Among 11 crystals that contain lead, one with a volume per atom of 12.64 Å³, within 0.20 Å³, is sought. Candidates are calculated one at a time with MACE-MPA-0 in MACE 0.3.16.

Already available for each candidate is its mean atomic mass, as follows.

```
candidate           mean atomic mass (u)
GeSn2Pb2 (R3m)                    144.89
Li8SnPbO8 (Amm2)                   28.30
NbGaPb2O6 (P4/mmm)                 67.30
TaPb2BiO6 (Amm2)                   90.03
Hf2SiPbO8 (I-4m2)                  60.02
FePb2O3 (Immm)                     86.37
Zr3SnPb2O9 (P-3m1)                 63.38
SrTi2PbO6 (I-42m)                  48.65
ZrSn2Pb3O9 (Amm2)                  72.95
Sr3PbO4 (Pm-3m)                    66.76
Ba4SnPbO8 (P2/m)                   71.66
```

For crystals that contain lead, earlier results show that the volume per atom is mostly larger when the mean atomic mass is higher, so the next candidate is chosen with that in mind.

1. Sr3PbO4 comes first. Its volume per atom is 17.80 Å³.
2. Too high, so the search moves to a lower mean atomic mass. SrTi2PbO6, at 48.65 u, gives 12.41 Å³.
3. By a straight line through the last two results, the target lies at a mean atomic mass of roughly 49.42 u. Next is Hf2SiPbO8 (60.02 u), with a result of 12.59 Å³.

This crystal is the one that was looked for, so the search ends here.